### Search among crystals that contain sulfur for a specified Debye temperature

To find which of 16 crystals that contain sulfur has a Debye temperature of 621.8 K within 7.0 K, calculations with PET-OMat-S in UPET 0.3.1 were carried out candidate by candidate.

The following table gives the mean nearest-neighbour distance of the candidates, taken from earlier calculations.

```
candidate	structure	mean nearest-neighbour distance (Å)
La4Se3S	Pm-3m	3.0259
GeSn2S3	P-3m1	2.8353
Zn6Te3SeS2	P31m	2.4664
Cd3SeS2	P3m1	2.5880
Fe4TeS7	R3	2.2567
Rb4MoSe3S	R3m	2.8635
In4CdP4S	R3m	2.5562
Rb2Li2SeS	Pmm2	2.8369
Mg7Zn2CdSe4S6	P1	2.4618
Pb7Se3S4	R3m	3.0355
FeMo4S8	F-43m	2.3298
PtSn3Se2S6	R-3m	2.5131
GaCuS2	P4/mmm	2.4937
Cd5Se4S	R3m	2.6503
Ga2Cu2SeS3	C2	2.3252
Zn4TeSe2S	Cm	2.4450
```

The selection was guided by earlier results for crystals that contain sulfur, in which a larger mean nearest-neighbour distance is mostly accompanied by a lower Debye temperature.

1. The first candidate is Rb4MoSe3S, whose Debye temperature was calculated as 135.2 K.
2. This result is too low, so a candidate with a smaller mean nearest-neighbour distance was taken next: Fe4TeS7, with a mean nearest-neighbour distance of 2.2567 Å. It gave 622.4 K.

The result matches the target of 621.8 K, and the search among the crystals was ended.